**Number of layers as a handle on the band gap of GaSe (P-6m2)**

Here's a search for the number of layers at which GaSe (P-6m2) has a band gap of 1.4 eV (tolerance 0.1 eV). All runs are LDA, done in SIESTA. Structural relaxation was done separately, with PBE+D3(BJ), before any of these values were calculated. Only 1, 2, 3 and 4 layers are available as settings for the runs, so intermediate values can't be checked directly.

The first run, at 1 layer, gives 2.0 eV. That first value was too high, and because it came from the setting at the edge of the range, there's just one direction left to try. 2 layers came next and gave 1.4 eV. This one is inside the tolerance, which ends the search.